The target is a lattice parameter a of 3.89 Å for Ti2SnPbO6 (P4/mmm), with a tolerance of 0.01 Å. The setting varied is pressure. Each run is an LDA+U calculation in SIESTA. Only 0, 3, 6 and 12 GPa can be used as settings.

The first run, at 6 GPa, gives 3.87 Å. The value so far is too low. It is known that pressure usually shortens the lattice parameters. The next setting is therefore 0 GPa. It gives 3.91 Å. The next setting comes from a straight line through the last two runs, which gives about 3.0 GPa. The nearest available choice is 3 GPa. The run there gives 3.89 Å. The result meets the target within the tolerance. No further runs are needed.